## How the strain along [001] under uniaxial stress was adjusted to set the uniaxial stress of NbW2Si6 (Fmmm)

The task was to find the strain along [001] under uniaxial stress that brought the uniaxial stress of NbW2Si6 (Fmmm) to 3.232 GPa, within 0.300 GPa. Each run was a CHGNet 0.3.0 calculation done in the chgnet package. We could only run calculations at -2, -1, +1 and +2 %, so we limited the search to these settings.

As a starting point we chose +1 %. The result was 1.634 GPa. We were too low at this stage. Since more stretching needs more tensile stress, we moved to +2 %, on the side that should correct this. That run gave 3.186 GPa. The value lay within the tolerance, and the search was complete after two runs.